Target band gap among crystals of four elements

Target: a band gap of 0.72 eV ± 0.10 eV, sought among 10 crystals of four elements. Each candidate is a separate PBE calculation in SIESTA. The crystal structures had been relaxed beforehand with r2SCAN, not with the method used for these calculations. The table below gives the known mean atomic mass for every candidate.

```
candidate    structure  mean atomic mass (u)
ZnCdSeS            R3m                 72.21
Y2HfTiO7            Cm                 46.92
Rb2SiI5Br         I4mm                101.49
Ba2InSbO6       P4/mmm                 60.72
NaHSeO4         P2_1/c                 23.85
NaZr2BiO6         P4mm                 51.04
NbWPC             Pmma                 79.93
Mg2HfGeO6           R3                 39.57
BaSrZr2O6         Pmm2                 50.34
HfTi3Si2Ge2         Pm                 65.44
```

Earlier results for crystals of four elements show that those with a higher mean atomic mass mostly have a smaller band gap, and this guided the choice of candidates.

First candidate: NaZr2BiO6, 2.76 eV. To bring the value down, a candidate with a higher mean atomic mass is needed. ZnCdSeS, whose mean atomic mass is 72.21 u, gives 0.75 eV. The search ends with this crystal, whose result is within the tolerance.